### Young's modulus across crystals that contain germanium

Goal: find, among 16 crystals that contain germanium, a crystal whose Young's modulus is 43 GPa within 10 GPa. Calculations use PET-OMat-S in UPET 0.3.1, one candidate at a time. The table below collects the volume per atom of each candidate, known from previous calculations.

<table>
<tr><th>candidate</th><th>structure</th><th>volume per atom (Å³)</th></tr>
<tr><td>LiGaGe</td><td>half-Heusler</td><td>18.082</td></tr>
<tr><td>Ni2Pt4SiGe2</td><td>Amm2</td><td>14.506</td></tr>
<tr><td>Ge4Te2SeS</td><td>P2/m</td><td>24.246</td></tr>
<tr><td>Si5Ge6Sn</td><td>Pmm2</td><td>23.075</td></tr>
<tr><td>CaLaPd4Ge4</td><td>C2/m</td><td>19.595</td></tr>
<tr><td>Sr2Au3PdGe4</td><td>I2_12_12_1</td><td>21.713</td></tr>
<tr><td>NbW4Si7Ge3</td><td>Cm</td><td>14.390</td></tr>
<tr><td>La2Ni4SiGe3</td><td>Amm2</td><td>17.231</td></tr>
<tr><td>ScGeSbS4</td><td>Cmme</td><td>22.216</td></tr>
<tr><td>Hf3GeO8</td><td>C2</td><td>27.887</td></tr>
<tr><td>Si7Ge4C3</td><td>R3m</td><td>16.362</td></tr>
<tr><td>HfTiNb2Ge8</td><td>C222</td><td>16.772</td></tr>
<tr><td>Si2Ge7Sn3</td><td>Cm</td><td>26.167</td></tr>
<tr><td>ZrSi3Ge2N8</td><td>R-3m</td><td>10.002</td></tr>
<tr><td>SiGe3C</td><td>Cm</td><td>17.767</td></tr>
<tr><td>GeS</td><td>rock salt</td><td>20.097</td></tr>
</table>

Among crystals that contain germanium, a larger volume per atom has mostly gone with a lower Young's modulus in earlier results, so the choice is made with that in mind.

The search starts with LiGaGe, whose Young's modulus comes out at 76 GPa. Too high. Next is CaLaPd4Ge4, which has a larger volume per atom (19.595 Å³), giving 81 GPa. The result for CaLaPd4Ge4 moved away from the target, against the rule of thumb, so volume per atom is not all that counts. The search goes on. With the value too high, Sr2Au3PdGe4 comes next for its larger volume per atom of 21.713 Å³, and it gives 60 GPa. A linear estimate from the last two results places the target near a volume per atom of 23.428 Å³. The closest remaining candidate is Si5Ge6Sn (23.075 Å³), which gives 114 GPa. Against expectation, Si5Ge6Sn lands further from the target. Clearly volume per atom is not the only factor, and the search continues. With the value too high, Si2Ge7Sn3 comes next for its larger volume per atom of 26.167 Å³, and it gives 83 GPa. With the value too high, Hf3GeO8 comes next for its larger volume per atom of 27.887 Å³, and it gives 45 GPa. The search ends with Hf3GeO8, which gives 45 GPa, close enough to 43 GPa.